This page records a search for the shear strain between [100] and [010] that brings the mean nearest-neighbour distance of Ta4C3N (Fmm2) to 2.2365 Å (tolerance 0.0010 Å), using PBE in CP2K. The only settings available for runs are 0, +1.12, +2.25 and +3.38 %.

The first run, at +2.25 %, gives 2.2268 Å. The result is too low. I made a second run at +3.38 % to find the direction, and it gives 2.2166 Å. A straight line through the last two runs reaches the target at about +1.2 %. The nearest setting available is +1.12 %, which gives 2.2362 Å. The target of 2.2365 Å is met within the tolerance, and the search stops.

For reference, I have collected all of these runs below in the order I ran them.

| strain (%) | mean nearest-neighbour distance (Å) |
|---|---|
| 2.25 | 2.2268 |
| 3.38 | 2.2166 |
| 1.12 | 2.2362 |